Sr3PbO (Pm-3m): tuning the volume per atom through the share of Sr replaced by Ca

We seek the share of Sr replaced by Ca at which Sr3PbO (Pm-3m) has a volume per atom of 22.30 Å³. A deviation of 0.20 Å³ is accepted. The volume per atom is calculated with WC, using SIESTA. Calculations are available only at the following settings: 0, 33.3, 66.7 and 100 %.

The search starts at 33.3 %, which gives 25.37 Å³. The value is too high, but one run gives no direction. A further run at 0 % is needed. It yields 26.87 Å³. The last step went the wrong way. The next run is at 66.7 %, on the other side. It gives 23.84 Å³. The step was in the right direction but too small. The next setting is 100 %. There the value is 22.22 Å³. That value falls within the tolerance, and the search stops here.